The question is which of 11 crystals of three elements reaches a band gap of 6.0 eV within 0.2 eV. Calculations with r2SCAN50 in VASP 6.6.1 address one candidate at a time. The crystal structures were relaxed beforehand with HSE06.

The table lists the mean atomic mass of each candidate, known beforehand.

```
candidate,structure,mean atomic mass (u)
RhSbSe,P2_13,101
Ga4SbAs3,Pm,78
GaCuO2,R-3m,41
ZrSnO4,Pmmm,46
ZrSnO4,I4_1md,46
Ga4SbAs3,P6_3mc,78
Ga4SbAs3,Cmc2_1,78
Sc2Ge2O7,C2/m,32
IrSbSe,P2_13,131
ZrSnO4,P-42_1m,46
ZrSnO4,Pmm2,46
```

For crystals of three elements, earlier results indicate that band gaps mostly fall as mean atomic masses rise. Candidates are chosen accordingly.

The first candidate is IrSbSe, with a band gap of 4.4 eV. That is too low. Next comes a crystal with a lower mean atomic mass: RhSbSe, at 101 u. It gives 3.6 eV. Against the rule of thumb, RhSbSe lies further from the target. So mean atomic mass does not decide alone. The search goes on. As the value is below the target, Ga4SbAs3 (P6_3mc) is chosen next for its lower mean atomic mass of 78 u, and it gives 3.1 eV. For Ga4SbAs3 (P6_3mc) the result moved the wrong way. This shows that mean atomic mass alone does not determine the outcome. The search continues. To bring the value up, the next candidate has a lower mean atomic mass: GaCuO2 (41 u). It returns 5.9 eV. With a target of 6.0 eV, this crystal meets the criterion, and no further crystals are needed.